**Tuning the mean nearest-neighbour distance of La3Al2Ga2Cl (Cm) by strain along [010] under uniaxial stress**

We search for the strain along [010] under uniaxial stress at which the mean nearest-neighbour distance of La3Al2Ga2Cl (Cm) reaches 2.8073 Å within 0.0005 Å, computing each run with MACE-MPA-0 in MACE. We restrict the calculations to the settings -0.8, 0, +0.8 and +1.6 %, since the setup admits no others.

The first run, at 0 %, gives 2.8102 Å. The current value is too high. Since stretching a crystal usually moves its atoms apart, the search moves to -0.8 %, which gives 2.8072 Å. This is close enough to the target of 2.8073 Å, and the protocol ends after two runs.